Search over biaxial strain in its plane for a target minimum direct gap of Sb2Te2Se (single layer)

The aim is to find the biaxial strain in its plane at which Sb2Te2Se (single layer) has a minimum direct gap of 0.822 eV, within 0.010 eV. Each run is a PBEsol calculation in GPAW. No settings other than 0, +1, +2 and +4 % can be run.

The search begins at 0 %, which gives 0.909 eV. Too high at the extreme setting, so the next run moves inward. At +1 % the result is 0.867 eV. A linear estimate from the last two runs puts the target near +2.1 %. The next run is at +2 %, the closest setting available, and gives 0.821 eV. That meets the target of 0.822 eV. Search complete.